Matching a chosen density of states near the Fermi level within crystals of space group P4mm that contain tin

One at a time, 10 crystals of space group P4mm that contain tin are calculated with PBEsol in GPAW until one has a density of states near the Fermi level of 0.68 states/eV per atom, within 0.02 states/eV per atom.

The table lists the mean atomic mass of each candidate, which is already known.

| candidate | mean atomic mass (u) |
|---|---|
| Mn3Fe3Sn2 | 71.2 |
| Mn3Ir3Sn2 | 122.4 |
| BaSn2AsP | 96.1 |
| KSnO3 | 41.2 |
| Ti2Ga2GeSn | 71.1 |
| Mn3Co3Sn2 | 72.4 |
| CoCu2Sn | 76.2 |
| In4Au3Sn | 146.1 |
| InCuSn | 99.0 |
| Mn3Cu3Sn2 | 74.1 |

Among crystals of space group P4mm that contain tin, a higher mean atomic mass has mostly gone with a lower density of states near the Fermi level in earlier results. The search uses this as a guide, within crystals of space group P4mm that contain tin.

First candidate: BaSn2AsP. It gives 0.50 states/eV per atom. Too low. The next candidate should have a lower mean atomic mass, so Mn3Cu3Sn2 (74.1 u) is tried. It gives 0.68 states/eV per atom. This is the crystal in question, and the search ends.